Calculations with PET-OMat-S in UPET are used to search 11 crystals that contain palladium. The target is a maximum zone-centre phonon frequency without LO shift of 174 cm⁻¹, with a tolerance of 7 cm⁻¹. One candidate is calculated at a time. Each candidate is listed with its mean atomic mass, which is known beforehand.

```
candidate           mean atomic mass (u)
AgAu3Pd (P3m1)                       161
CaHfPd10 (P6/mmm)                    107
CoCuAu2Pd2 (Pm)                      122
FeAgPd6 (P4/mmm)                     100
Ni2PdPtSi2Ge2 (Pm)                    78
PdS (NiAs type)                       69
CoPdPt (Imm2)                        120
Ni4Pd (Immm)                          68
Co3PdGe4 (Pm)                         72
CoPd2Si6 (I4/mmm)                     49
PdSi (P4/nmm)                         67
```

Among crystals that contain palladium, a higher mean atomic mass mostly goes with a lower maximum zone-centre phonon frequency without LO shift. We use this to guide the search.

The starting candidate is CoPd2Si6. The value obtained is 364 cm⁻¹.

The result lies above the target. We therefore turn to a crystal with a higher mean atomic mass: CoCuAu2Pd2, at 122 u. Its value is 225 cm⁻¹.

A straight line through the two latest results suggests a mean atomic mass of about 149 u. Since AgAu3Pd lies nearest, at 161 u, it is calculated next. The value is 169 cm⁻¹.

The calculation for AgAu3Pd gives 169 cm⁻¹, which meets the target of 174 cm⁻¹. This required three runs.